Target: a volume per atom of 22.2 Å³ within 0.5 Å³. Candidates: 11 crystals of four elements. Calculations: PBEsol, the unnamed code, one at a time. Known in advance, the mean atomic mass of every candidate:

```
candidate    structure  mean atomic mass (u)
Na2Au2TeSe        P4mm                107.75
Al5GaAs3P3          Cm                 43.53
Sr2VGeO6         P-3m1                 39.48
Al6GaInAs8        Imm2                 59.11
AlGa3In2As6         C2                 76.28
AlGaInP3          C222                 50.74
Cd3BrCl3F2        Fmm2                 62.39
KSrTi2O6        P4/mmm                 31.84
HfTiPb2O6        Fm-3m                 73.68
FeAg2GeSe4      Pmn2_1                 82.51
BaIn2AuGe         I4mm                127.31
```

Trend for crystals of four elements from earlier results: higher mean atomic mass, mostly larger volume per atom. The candidates are chosen accordingly. First, AlGa3In2As6. Result: 24.4 Å³. Too high. Next candidate, lower in mean atomic mass: Cd3BrCl3F2 (62.39 u), with 27.4 Å³. With Cd3BrCl3F2, the result moved away from the target. The rule of thumb fails here, so mean atomic mass is not the only factor. The search continues. Since the last result is too high, the next candidate has a lower mean atomic mass: KSrTi2O6, at 31.84 u, giving 11.9 Å³. Estimate (straight line, last two results): mean atomic mass of 52.14 u. Remaining candidate closest to it: AlGaInP3, 50.74 u. Result: 21.9 Å³. The result matches the target 22.2 Å³, so this is the crystal looked for. The search stops after four runs.